At which strain along [100] under uniaxial stress does the volume per atom of BaTiO3 (P4mm) reach 13.028 Å³, within 0.006 Å³? Calculations with r2SCAN in VASP should answer this. Only a fixed set of settings can be run here: -2, -1, 0, +1 and +2 %.

The first run, at 0 %, gives 12.949 Å³. So far the result is too low. We know that stretching a crystal usually gives it more volume. That points to +2 %, which gives 13.028 Å³. Good enough. The search is finished.